**A search of crystals of space group I-4m2 that contain oxygen for a given band gap**

Among 12 crystals of space group I-4m2 that contain oxygen, one with a band gap of 2.5 eV, within 0.2 eV, is sought. Calculations use r2SCAN in the unnamed code, one candidate per run.

Earlier calculations provide the following mean nearest-neighbour distances for the candidates.

```
candidate   mean nearest-neighbour distance (Å)
ZrHfSi2O8                                1.7071
Cd5S4O                                   2.4477
TiSiO4                                   1.7937
YNbSiGeO8                                1.7617
FeSbO4                                   1.9731
ZrHfGe2O8                                1.8055
LaTaSiGeO8                               1.7829
ScNbSiGeO8                               1.7443
LaNbSiGeO8                               1.7835
TaWO4                                    1.9917
HfSi2SnO8                                1.7053
LaTaSi2O8                                1.7390
```

The choice is guided by earlier results for crystals of space group I-4m2 that contain oxygen: where the mean nearest-neighbour distance is larger, the band gap is mostly smaller.

1. Candidate one, LaTaSi2O8, yields 3.4 eV.
2. The value is too high. ZrHfGe2O8, whose mean nearest-neighbour distance is larger at 1.8055 Å, gives 5.1 eV.
3. ZrHfGe2O8 shifted the value the wrong way. Mean nearest-neighbour distance does not account for everything here. To bring the value down, TaWO4 (mean nearest-neighbour distance 1.9917 Å, so larger) is tried: 0.0 eV.
4. The last two results, joined by a straight line, point to a mean nearest-neighbour distance of about 1.9004 Å. Next is FeSbO4 (1.9731 Å): 2.4 eV.

The target is met within the tolerance, and this crystal ends the search.